Task: find the biaxial strain in the plane normal to [001] at which TiO2 (anatase) has a shortest interatomic distance of 1.887 Å (tolerance 0.002 Å). Method: PBEsol, in the unnamed plane-wave code. Restriction: the setting is limited to -4.24, -3.66, 0, +0.75 and +2.46 %.

At +2.46 %, the first run gives 1.957 Å. The value is too high. Given that stretching a crystal usually moves its atoms apart, the appropriate next setting is 0 %. The run with 0 % gives 1.928 Å. The last two runs, joined by a straight line, put the target near -3.48 %. Run at -3.66 %, the closest available: 1.886 Å. This is within the tolerance, and the search ends.